Using PBEsol in GPAW 26.7.0, we look for the biaxial strain in the (001) plane at which Si5Ge7 (Cm) reaches a volume per atom of 20.65 Å³, allowing 0.05 Å³ either way. The available settings are -3.6, -2.4, -1.2 and 0 %, and no others can be run.

The first run, at 0 %, gives 21.68 Å³. We know that stretching a crystal usually gives it more volume. With the current value too high, that points toward −2.4 %, which comes out at 20.98 Å³. A linear estimate from the last two runs gives about −3.5 %. The nearest setting we can use is −3.6 %, and it gives 20.65 Å³. The target of 20.65 Å³ is met within the tolerance, and the search ends here.

Below is the complete run log for this search, in the order the runs were made.

\begin{tabular}{lr}
\hline
strain (\%) & volume per atom (Å³) \\
\hline
0 & 21.68 \\
-2.4 & 20.98 \\
-3.6 & 20.65 \\
\hline
\end{tabular}